At which pressure does the volume per atom of MgZnBrN (R3m) reach 14.644 Å³, within 0.010 Å³? To answer this, we ran r2SCAN+D3(BJ) calculations in VASP 6.6.1. The available runs cover 0, 0.5, 1 and 1.5 GPa, and nothing in between or beyond.

Starting at 0 GPa, we get 14.740 Å³.
The value so far is too high. Since pressure lowers the volume per atom, the next setting to try is 0.5 GPa, which gives 14.647 Å³.
This is close enough to the target of 14.644 Å³, and the search ends after two runs.